A worked example: strain along [100] under uniaxial stress and the transverse strain of MoSn2S6 (C2/m)

For MoSn2S6 (C2/m), we look for the strain along [100] under uniaxial stress that gives a transverse strain of 0.36 % (within 0.07 %). Calculations with rev-vdW-DF2 in VASP will tell us. Runs are possible at -2, -1, +1 and +2 %, and at no other setting.

We begin with a run at +2 %. It returns -0.68 %.

Physics tells us that a crystal that is stretched in one direction usually shrinks across it. The value is too low, so we step to -1 %. The result is 0.34 %. This is within the tolerance, and the search ends. In total we made two runs.